Maximum zone-centre phonon frequency without LO shift among crystals of space group P-6m2

Among 14 crystals of space group P-6m2, the one sought has a maximum zone-centre phonon frequency without LO shift of 623 cm⁻¹, allowing 30 cm⁻¹. Its maximum zone-centre phonon frequency without LO shift is obtained candidate by candidate with PBE+D3(BJ) in the unnamed code. Each candidate's volume per atom, taken from earlier calculations, is shown in the following table.

\begin{tabular}{lr}
\hline
candidate & volume per atom (Å³) \\
\hline
AlB5P6 & 16.905 \\
TiWO4 & 11.402 \\
GaAuS2 & 23.144 \\
Mo2Se3S & 19.098 \\
TaMoBr2N2 & 15.426 \\
WMoO4 & 11.487 \\
TaMoN2Cl2 & 14.550 \\
AlBAsN & 14.921 \\
Ga2SeS & 22.982 \\
Ga2TeSe & 27.279 \\
ReSeS & 17.809 \\
WMo3Se8 & 19.764 \\
WMo3S8 & 17.340 \\
ZnGeN2 & 12.934 \\
\hline
\end{tabular}

In earlier results for crystals of space group P-6m2, crystals whose volume per atom is larger mostly had a lower maximum zone-centre phonon frequency without LO shift. The search follows this rule within the family. A first calculation, for WMoO4, yields 722 cm⁻¹. Too high a value calls for a larger volume per atom. The candidate TaMoN2Cl2, with 14.550 Å³, is calculated next and gives 643 cm⁻¹. Here the crystal that was looked for is found, and no further candidates are needed.